## Screening of films that contain selenium for a target ionisation energy

The question is which of 8 films that contain selenium has an ionisation energy of 5.554 eV, within 0.020 eV. The ionisation energy is calculated for one candidate at a time with r2SCAN in the unnamed code.

From earlier calculations, the band gap of the candidates is as follows.

```json
[
  {"candidate": "Zn4TeSe2S(100)", "crystal structure": "I-42m", "film": "11.4 Å", "band gap (eV)": 1.1},
  {"candidate": "Cd3Hg2Se2S3(11-20)", "crystal structure": "R3m", "film": "8.6 Å", "band gap (eV)": 1.4},
  {"candidate": "MgZnSe2(11-20)", "crystal structure": "R3m", "film": "4.1 Å", "band gap (eV)": 3.3},
  {"candidate": "Cd2SeS(110)", "crystal structure": "I-42d", "film": "8.4 Å", "band gap (eV)": 1.9},
  {"candidate": "ScInSe2(11-20)", "crystal structure": "R3m", "film": "3.8 Å", "band gap (eV)": 2.1},
  {"candidate": "HfSe2(001)", "crystal structure": "P2_1/c", "film": "9.9 Å", "band gap (eV)": 1.3},
  {"candidate": "Cd5TeSeS3(11-20)", "crystal structure": "R3m", "film": "6.4 Å", "band gap (eV)": 2.0},
  {"candidate": "ZnSe(11-20)", "crystal structure": "wurtzite", "film": "8.0 Å", "band gap (eV)": 2.7}
]
```

Within films that contain selenium, those with a larger band gap have in earlier results mostly shown a higher ionisation energy. The next candidate is chosen with this in mind.

Starting with Cd5TeSeS3(11-20), one obtains 5.865 eV. Being above the target, the result points to a crystal with a smaller band gap. For Cd3Hg2Se2S3(11-20), with 1.4 eV, the calculation gives 5.901 eV. Against the expected tendency, Cd3Hg2Se2S3(11-20) lies further from the target than the previous candidate. The band gap is thus not the only factor, and the search goes on. Being above the target, the result points to a crystal with a smaller band gap. For Zn4TeSe2S(100), with 1.1 eV, the calculation gives 4.819 eV. A straight line through the last two results places the target at a band gap of about 1.3 eV. Of the remaining candidates, HfSe2(001) comes nearest (1.3 eV), and it gives 5.545 eV. Since this crystal matches the target of 5.554 eV, the search concludes with it.